I need the strain along [001] under uniaxial stress at which Cs2TaAgS4 (Fddd) has a volume per atom of 31.51 Å³, with a tolerance of 0.03 Å³. To find it I ran PBEsol calculations in GPAW at several settings. Only the following settings can be run: 0, +1, +2 and +3 %.

Starting point: +1 %, with a result of 31.71 Å³.

Status: the value is too high. From physics, stretching a crystal usually gives it more volume. I therefore ran 0 % next, which returned 31.53 Å³.

The result is within tolerance of the target, so no further runs are needed. Total: two runs.